**Share of Ge replaced by Sn required for a target mean nearest-neighbour distance of Si5Ge3 (Amm2)**

Target: a mean nearest-neighbour distance of 2.42 Å for Si5Ge3 (Amm2), within 0.01 Å, set by share of Ge replaced by Sn. Runs use PET-OMat-S in UPET 0.3.1. Runs can be performed at 0, 33.3, 66.7 and 100 % and at no other setting.

First run: 66.7 %, with 2.44 Å. Too high. One run gives no direction, so a second is made at 0 %: 2.39 Å. By a straight line through the last two results, the target lies at about 40 %. Run at the nearest setting, 33.3 %: 2.42 Å. At 33.3 %, 2.42 Å meets the target of 2.42 Å, after three runs.

The following table collects each run described, in chronological order.

| share replaced (%) | mean nearest-neighbour distance (Å) |
|---|---|
| 66.7 | 2.44 |
| 0 | 2.39 |
| 33.3 | 2.42 |